## Tuning the volume per atom of MgZn7O8 (C2/m) by biaxial strain in the (001) plane

The task is to locate the biaxial strain in the (001) plane at which MgZn7O8 (C2/m) reaches a volume per atom of 9.81 Å³, with a tolerance of 0.01 Å³. Calculations were done with PBEsol in VASP. Only the following settings can be checked: -1, -0.5, 0, +0.5 and +1 %.

The first run, at 0 %, gives 9.71 Å³. The value so far is too low. Since stretching a crystal usually gives it more volume, the next run moves to +0.5 %, which gives 9.76 Å³.

Drawing a straight line through the last two results puts the target near +1.00 %. At +1 %, the nearest setting available, the result is 9.81 Å³. This lies within tolerance of the target of 9.81 Å³, and the search ends after three runs.